We search 15 crystals of three elements for a minimum direct gap of 1.279 eV, with a tolerance of 0.100 eV. Candidates are calculated one by one using r2SCAN+D3(BJ) in the unnamed code.

The mean atomic mass of every candidate is already known and is listed below.

```
candidate  structure  mean atomic mass (u)
CdSnO2            Pm                 65.78
GeBiTe3        P-31m                132.88
InAlN2         P-4m2                 42.45
Lu2GeTe        I-42d                137.54
HfSn3O8         Cmmm                 55.22
YAl4N5          C2/m                 26.69
ZrTiO4         I-4m2                 33.85
MgZn2N2        P-3m1                 36.62
PtSnSe4         P3m1                104.95
CaClF         P4/nmm                 31.51
H2C7O6           P-1                 12.14
Cd3TeS2        I-4m2                 88.16
InBiTe3          R3m                141.32
H9C14I          Pnma                 12.67
AlAgO2      P6_3/mmc                 41.71
```

The search is guided by earlier results for crystals of three elements: where the mean atomic mass is higher, the minimum direct gap is mostly smaller.

We start with HfSn3O8 and obtain a minimum direct gap of 2.724 eV. This is too high, so the next candidate has a higher mean atomic mass: PtSnSe4, with 104.95 u. It gives 1.280 eV. The result matches the target of 1.279 eV, so this is the crystal sought. The search ends after two runs.